## Adjusting the strain along [0001] under uniaxial stress to set the minimum direct gap of Si5Ge (P-3m1)

Using r2SCAN in VASP, we look for the strain along [0001] under uniaxial stress that gives Si5Ge (P-3m1) a minimum direct gap of 1.398 eV, within 0.010 eV. Calculations are available only at the following settings: -2, -1, 0, +1 and +2 %.

At −1 %, the starting point, the result is 1.343 eV. This is too low, and a single run does not tell us in which direction to move, so a second run is made at −2 %. It gives 1.234 eV. The last step went the wrong way, so the next run is made on the other side, at 0 %. It gives 1.391 eV. With this result inside the tolerance, the search is complete. It took three runs.